The question here is at which pressure the lattice parameter c of TaNbO4 (Cmmm) reaches 2.863 Å, within 0.002 Å. Calculations with PBEsol in VASP are used to answer it. The available settings are limited to 0, 2.5, 5 and 10 GPa, and no runs are possible between or beyond them.

We start at 0 GPa, which gives 2.880 Å. The value so far is too high. Since pressure usually shortens the lattice parameters, the next run moves to 2.5 GPa, which gives 2.869 Å.

A straight line through the last two runs reaches the target at about 3.9 GPa. The nearest available setting is 5 GPa, which gives 2.859 Å. No available setting meets the tolerance. The target of 2.863 Å lies between the results for the neighbouring settings 2.5 GPa and 5 GPa, but neither result is close enough. The nearer one is 5 GPa, at 2.859 Å. A straight line between the two results reaches 2.863 Å at about 4.0 GPa.